The task was to find the strain along [100] under uniaxial stress at which the uniaxial stress of ZnNi (P4/mmm) reached 2.95 GPa, within 0.40 GPa. This was determined with PBEsol calculations in VASP. The available runs covered -3, -1.5, +1.5 and +3 %, and nothing in between or beyond.

At −1.5 %, the initial run yielded −2.14 GPa.

The last result was too low. The next setting, +3 %, was chosen on the side indicated by the fact that more stretching needs more tensile stress. It gave 2.98 GPa.

That value lay within the tolerance, and the search was closed.